I want to know at which thickness of a film with (10-10) faces the electron affinity of MgTe (wurtzite) reaches 3.382 eV, within 0.010 eV. I answer this with PBE+D3(BJ) calculations in GPAW. The geometries come from an earlier relaxation with PBE. The available runs cover 4, 8, 12 and 16 Å and nothing in between.

Starting at 4 Å, I obtain 2.962 eV. My first run used a setting at one end of the available range, and the value came out too low. That left only the settings on one side. I ran 8 Å next, and it gave 3.342 eV. The value moved toward the target but not enough, so I try 12 Å, further along. It gives 3.387 eV. This lies close enough to the target of 3.382 eV, and I stopped after three runs.